The goal is a crystal with a transverse speed of sound of 3.23 km/s. A deviation of up to 0.09 km/s is accepted. There are 14 crystals that contain sodium to choose from. We calculate them one by one with PBEsol in the unnamed code. For each candidate, the mean nearest-neighbour distance is known from earlier work. The table collects these results.

```
candidate      structure  mean nearest-neighbour distance (Å)
NaYSeS                Cm                                2.792
NaLaTi2O6         P4/mmm                                2.075
Na7Ag2P3            C2/m                                2.570
Na3LiAgBr2Cl3       Imm2                                2.747
Na2Al2SeS3            C2                                2.399
NaMoSO               R3m                                2.266
NaLi2C3             Imm2                                1.781
Na2LiTaSe3S           Cm                                2.478
NaMgF3              Pnma                                2.048
Na2PdC2            P-3m1                                1.950
Na4SeSO8            F222                                1.792
Na3Y3Se5S             Cm                                2.835
Na6CdI8            Fm-3m                                3.100
Na2TaNbO6             R3                                2.014
```

Earlier results for crystals that contain sodium show that those with a larger mean nearest-neighbour distance mostly have a lower transverse speed of sound. This guides the choice of candidate.

We start with Na3Y3Se5S. The calculated transverse speed of sound is 2.51 km/s. The result is too low. We turn to a smaller mean nearest-neighbour distance and choose Na7Ag2P3 (2.570 Å). It yields 2.00 km/s. The result for Na7Ag2P3 moved away from the target. This goes against the rule of thumb. So the mean nearest-neighbour distance is not all that counts. The search goes on. Since the result is too low, Na2TaNbO6 comes next. Its mean nearest-neighbour distance of 2.014 Å is smaller. The calculation gives 3.37 km/s. A linear estimate from the last two results points to a mean nearest-neighbour distance near 2.071 Å. The closest remaining candidate is NaLaTi2O6 (2.075 Å). Its result is 4.42 km/s. For NaLaTi2O6, the value moved away from the target, contrary to the rule of thumb. The mean nearest-neighbour distance alone does not decide the result. We continue. Since the result is too high, Na2LiTaSe3S comes next. Its mean nearest-neighbour distance of 2.478 Å is larger. The calculation gives 1.16 km/s. The last two results suggest, on a straight line, a mean nearest-neighbour distance of about 2.222 Å. So NaMoSO comes next, with 2.266 Å. It gives 3.29 km/s. This is the crystal that was looked for. The search took six runs.